Finding a crystal with a chosen band gap among crystals that contain aluminium

Which of 13 crystals that contain aluminium has a band gap of 1.348 eV, within 0.090 eV? We calculate the band gap for one candidate at a time, using LDA in VASP. A different method, PBE, was used to relax the structures first. The mean atomic mass is already known for every candidate. It is listed below.

| candidate | structure | mean atomic mass (u) |
|---|---|---|
| Al7Cu4Ir | Pmmm | 52.9 |
| AlGa2InO6 | Cm | 37.7 |
| Y2Al3BN6 | Cm | 29.5 |
| AlFe3 | Fm-3m | 48.6 |
| ScAl2InN4 | P3m1 | 33.7 |
| AlCuSe2 | I-42d | 62.1 |
| TiAl4Cu | Amm2 | 36.6 |
| LaAl3Ag | I4mm | 65.5 |
| VAlCd4O8 | P2/m | 46.8 |
| LaAlO3 | P3m1 | 42.8 |
| TaAl4W | Imma | 78.8 |
| YSc3AlGaN6 | C2 | 33.7 |
| Mg3Zn3Al3GaO12 | Cm | 27.8 |

Among crystals that contain aluminium, a higher mean atomic mass has mostly gone with a smaller band gap in earlier results. This helps us decide which candidate to try.

We begin with AlGa2InO6. Its band gap comes out as 2.044 eV. The value is above the target. We therefore choose AlFe3, which has a higher mean atomic mass of 48.6 u, and obtain 0.000 eV. Following the straight line through the last two results leads to a mean atomic mass near 41.4 u. The best match left is LaAlO3, at 42.8 u. Its value is 1.937 eV. Drawing a straight line through the last two results, we expect the target near a mean atomic mass of 44.6 u. The closest remaining candidate is VAlCd4O8 at 46.8 u, and it gives 0.388 eV. The search ends here without a match. Judging by the results so far and the rule that guided the search, the wanted crystal should have a mean atomic mass between 42.8 u and 46.8 u. None of the untried candidates falls in that range. The closest result came from LaAlO3, at 1.937 eV.